The aim was to identify which of 13 point defects in crystals that contain niobium had a defect formation energy of 1.842 eV within 0.200 eV. Candidates were calculated one after the other with PET-OMat-S in UPET. Values of the maximum shift of a host atom from earlier calculations were available for all candidates and are given below.

```json
[
  {"candidate": "Li16Nb2N8O", "crystal structure": "R-3", "defect": "Li vacancy (next to 6 Li and 4 N), cell of 26 atoms", "max. shift of a host atom (Å)": 0.3},
  {"candidate": "Nb3C2I", "crystal structure": "P-3m1", "defect": "B interstitial, cell of 25 atoms", "max. shift of a host atom (Å)": 1.5},
  {"candidate": "TiNb3Co8", "crystal structure": "P-4m2", "defect": "Nb vacancy (next to 12 Co and 4 Nb), cell of 23 atoms", "max. shift of a host atom (Å)": 0.3},
  {"candidate": "TaNb2CN2", "crystal structure": "P-6m2", "defect": "Nb-on-Ta antisite, +1.5% biaxial strain in the (0001) plane, cell of 24 atoms", "max. shift of a host atom (Å)": 0.0},
  {"candidate": "TaNbAl12Mo2", "crystal structure": "Pmmm", "defect": "Al-on-Mo antisite, cell of 32 atoms", "max. shift of a host atom (Å)": 0.1},
  {"candidate": "TaNbO5", "crystal structure": "Pm", "defect": "Ta vacancy, cell of 27 atoms", "max. shift of a host atom (Å)": 0.6},
  {"candidate": "Ta2NbC3", "crystal structure": "P-3m1", "defect": "Ta-on-Nb antisite, cell of 24 atoms", "max. shift of a host atom (Å)": 0.0},
  {"candidate": "TaNbN2", "crystal structure": "P-3m1", "defect": "Ta vacancy, +1.2% biaxial strain in the (0001) plane, cell of 31 atoms", "max. shift of a host atom (Å)": 0.1},
  {"candidate": "TaNbN", "crystal structure": "P3m1", "defect": "N vacancy, cell of 26 atoms", "max. shift of a host atom (Å)": 0.0},
  {"candidate": "NbN", "crystal structure": "WC type", "defect": "C interstitial, cell of 37 atoms", "max. shift of a host atom (Å)": 0.8},
  {"candidate": "Nb2SnC", "crystal structure": "P6_3/mmc", "defect": "C-on-Sn antisite, cell of 32 atoms", "max. shift of a host atom (Å)": 0.1},
  {"candidate": "Nb2N", "crystal structure": "P-31m", "defect": "Nb vacancy, cell of 26 atoms", "max. shift of a host atom (Å)": 0.1},
  {"candidate": "NbAlWC", "crystal structure": "P6_3mc", "defect": "Al-on-W antisite, cell of 32 atoms", "max. shift of a host atom (Å)": 0.0}
]
```

Candidates were chosen according to earlier findings for point defects in crystals that contain niobium, in which a larger maximum shift of a host atom mostly accompanied a higher defect formation energy. The search started with the Nb vacancy in TiNb3Co8 and obtained 2.336 eV. The result exceeded the target, so a candidate with a smaller maximum shift of a host atom was calculated next. For the Al-on-Mo antisite in TaNbAl12Mo2, with 0.1 Å, the result was 1.742 eV. This crystal was therefore identified as the one sought, and the search ended after two runs.